Using G0W0@PBE in ABINIT 10.8.3, I vary the pressure until the minimum direct gap of MgHgS2 (P-4m2) is 2.239 eV to within 0.010 eV. Before these runs, the structures were relaxed with PBEsol. I can only run the calculations at 0, 1, 2 and 4 GPa.

Starting at 2 GPa, I get 2.143 eV.

Below target. One run is not enough to choose a direction, so next is 0 GPa, giving 2.036 eV.

A straight line through the last two runs reaches the target at about 3.8 GPa. The nearest setting available is 4 GPa, which gives 2.233 eV.

Close enough to 2.239 eV. Search done.